**Thickness of a film with (110) faces and the electron affinity of GaAlN2 (P4/mmm)**

Calculations with PBE+D3(BJ), performed in SIESTA, are used to determine the thickness of a film with (110) faces at which GaAlN2 (P4/mmm) attains an electron affinity of 3.451 eV, within 0.010 eV. Structural relaxation preceded these calculations and was performed with PBEsol. Calculations can be carried out only at the following settings: 4.1, 8.3, 12.4 and 16.6 Å.

Starting at 4.1 Å, the calculation gives 3.196 eV.

The value from the first run was too low, and that run already used an extreme setting. So the search can only go one way. 12.4 Å comes next and gives 3.402 eV.

The next run continues in the same direction, to 16.6 Å, as the last step did not go far enough. It gives 3.457 eV.

This satisfies the tolerance. In total the search comprised three runs.